Finding the biaxial strain in the (0001) plane that gives Sc3InO6 (R3) the right mean nearest-neighbour distance

The question is which biaxial strain in the (0001) plane gives Sc3InO6 (R3) a mean nearest-neighbour distance of 2.065 Å, within a tolerance of 0.002 Å. Each step is a calculation with PBEsol, carried out in SIESTA 5.4.2. Runs are available at -2, -1, 0, +1 and +2 % and at no other settings.

The search begins at +2 %, where the result is 2.090 Å.

So far the result is too high. Physics offers a guide here: stretching a crystal usually moves its atoms apart. Following that hint, the next run uses +1 % and yields 2.078 Å.

A linear estimate from the last two runs points to roughly -0.1 %, so the next run uses the nearest available setting, 0 %, and yields 2.066 Å.

With that, the target of 2.065 Å is met within the tolerance, and three runs turned out to be enough.

The following table brings all of the runs together, keeping the order in which they were done.

```
strain (%)  mean nearest-neighbour distance (Å)
2                                         2.090
1                                         2.078
0                                         2.066
```